# Biaxial strain in the (110) plane as a means of setting the volume per atom of RuSn2 (I4/mcm)

We seek the biaxial strain in the (110) plane at which the volume per atom of RuSn2 (I4/mcm) equals 19.6 Å³ to within 0.1 Å³. The calculations use PET-OMAD-S as implemented in UPET 0.3.1. Runs are limited to -2, -1, 0, +1 and +2 %, and no intermediate settings are available.

The initial calculation at 0 % yields 19.2 Å³. So far the value is too low. It is known that stretching a crystal usually gives it more volume. The search therefore moves to +2 %, which gives 19.6 Å³. With this, the target of 19.6 Å³ is met within the tolerance, and the search stops here.